Our aim was to locate the biaxial strain in the (0001) plane at which VC (WC type) has a strain normal to the plane of -1.025 %, allowing a deviation of 0.100 %, and we did this through a series of LDA calculations in Quantum ESPRESSO. Only the settings -2, -1, +1 and +2 % were available for runs, and no values between them have been computed.

The first run, at -2 %, gave 1.027 %. Since a crystal that is stretched in a plane usually gets thinner across it, and the value found so far was too high, the search shifted to -1 %, where the result was 0.531 %.

A straight line through the last two runs reaches the target at about +2.1 %. The nearest available setting is +2 %, and the run there gave -0.985 %. The result matches the target of -1.025 % within the tolerance, and with three runs made the search was finished.

For reference, every run mentioned above is collected in the following table in the order it was carried out.

```
strain (%)  normal strain (%)
-2                      1.027
-1                      0.531
2                      -0.985
```